This page tracks a search for the biaxial strain in the (10-10) plane that brings the minimum direct gap of AlAgS2 (P3m1) to 1.98 eV within 0.01 eV, with each run done in the unnamed code at the PBEsol level. The settings open to us are -1, -0.5, 0, +0.5 and +1 %, and no runs are possible in between.

At 0 %, the first calculation yields 1.88 eV.

That is below the target. To see which way the value moves, we also ran at -0.5 % and obtained 1.93 eV.

From a straight line through the previous two points, the target should lie at roughly -1.00 %. Running at the nearest setting, -1 %, gives 1.98 eV.

That is close enough to the target of 1.98 eV, and no further runs are needed.